We look for the strain along [100] under uniaxial stress at which YScIn2N4 (Pmm2) has a minimum direct gap of 1.295 eV. A difference of 0.010 eV is allowed. The runs use PBE in FLEUR. We can only run the calculation at -0.8, 0, +0.8 and +1.6 %. No other settings are available.

The first setting is 0 %. It gives 1.389 eV. We are above the target. To find the direction, we also run at -0.8 %. This gives 1.435 eV. We draw a straight line through the last two results. It meets the target near +1.63 %. We run at +1.6 %, the closest setting, and get 1.272 eV. The runs at 0 % and +1.6 % bracket the target. The next run is at +0.8 %, in between. The result is 1.334 eV. There is no setting between +0.8 % and +1.6 %. The target, 1.295 eV, falls between their results, but neither is close enough. The best we can do is +1.6 %, which gives 1.272 eV. If the value changed linearly between the two, it would reach the target at about +1.30 %.